To see where the mean nearest-neighbour distance of La2TiFeO6 (P4/mmm) comes to 2.1063 Å within 0.0010 Å, I varied the pressure and calculated each case with PBE in Quantum ESPRESSO. Runs are possible only at 0, 1.5, 3 and 6 GPa.

My first run, at 0 GPa, gave 2.1115 Å.

The last result was too high, and since pressure usually brings the atoms closer together, 1.5 GPa was the sensible next setting. That run gave 2.1060 Å.

This is close enough to 2.1063 Å, and the search ended with that run.